Sought: which of 14 germanium-doped crystals has a substitution energy of 1.76 eV, within 0.20 eV. The substitution energy is calculated with PBE in the unnamed plane-wave code, one candidate at a time. The candidates and their change in volume per atom, taken from earlier calculations:

| candidate | crystal structure | defect | change in volume (%) |
|---|---|---|---|
| La2FeCoSi2 | P-4m2 | Ge-doped, cell of 24 atoms | 0.41 |
| La5Sb3 | P6_3/mcm | Ge-doped, cell of 32 atoms | -0.61 |
| AlN | zinc blende | Ge-doped, cell of 54 atoms | 0.23 |
| NiSi | Pnma | Ge-doped, cell of 32 atoms | 0.79 |
| Al10WMo | P312 | Ge-doped, cell of 48 atoms | 0.08 |
| Al3BN4 | Cmc2_1 | Ge-doped, cell of 64 atoms | 2.13 |
| AlGa3O6 | R3 | Ge-doped, cell of 40 atoms | 1.26 |
| Ga6SbAs3PN | Cm | Ge-doped, cell of 48 atoms | -0.04 |
| Al3AsP2 | P3m1 | Ge-doped, cell of 24 atoms | 0.36 |
| InAg6Sn | Pmm2 | Ge-doped, cell of 32 atoms | -0.90 |
| In3SbAs2 | Pm | Ge-doped, cell of 24 atoms | -1.75 |
| Y2Ga8Cu | P4/mmm | Ge-doped, cell of 33 atoms | 0.23 |
| Al3GaIn2N6 | P3m1 | Ge-doped, cell of 36 atoms | 4.68 |
| Ga2TeS2 | I4_1md | Ge-doped, cell of 30 atoms | 0.62 |

Earlier results for germanium-doped crystals show that those with a larger change in volume per atom mostly have a higher substitution energy. This was used to guide the choice.

The first candidate is Ge-doped Y2Ga8Cu, with a substitution energy of 0.14 eV.

Since the last value falls short of the target, a candidate with a larger change in volume per atom is chosen. Ge-doped Al3BN4 (2.13 %) gives 3.16 eV.

The last two results, joined by a straight line, point to a change in volume per atom of about 1.25 %. Nearest among those left is Ge-doped AlGa3O6 (1.26 %), which gives 2.54 eV.

Too high. Next comes Ge-doped Al3AsP2, whose change in volume per atom is smaller (0.36 %). Result: 1.78 eV.

This crystal meets the target. The search was completed in four runs.